### Selecting among crystals of space group Imm2 by maximum zone-centre phonon frequency without LO shift

Goal: a maximum zone-centre phonon frequency without LO shift of 610.37 cm⁻¹, within 20.00 cm⁻¹, among 11 crystals of space group Imm2. Candidates are run singly with PET-OMat-S in UPET 0.3.1.

The candidates and their mean nearest-neighbour distances, from earlier calculations:

| candidate | mean nearest-neighbour distance (Å) |
|---|---|
| Hf2NbCN2 | 2.240 |
| ZrVMoN3 | 1.973 |
| TaNbCrC3 | 2.164 |
| Ga3As2P | 2.422 |
| Ga5SbAs4 | 2.508 |
| Al3As2P | 2.418 |
| TiVMoN3 | 2.071 |
| Al2InAsP2 | 2.432 |
| TiTa2W2C5 | 2.187 |
| Si9Sn | 2.383 |
| BiSbTe2Se | 3.005 |

For crystals of space group Imm2, earlier results link a larger mean nearest-neighbour distance to a lower maximum zone-centre phonon frequency without LO shift in most cases. This trend guides which candidate comes next.

The first candidate is TaNbCrC3, with a maximum zone-centre phonon frequency without LO shift of 675.97 cm⁻¹.

To bring the value down, TiTa2W2C5 (mean nearest-neighbour distance 2.187 Å, so larger) is tried: 652.99 cm⁻¹.

The value is too high. Hf2NbCN2, whose mean nearest-neighbour distance is larger at 2.240 Å, gives 623.48 cm⁻¹.

With this result inside the tolerance, this crystal is the answer. The search ends.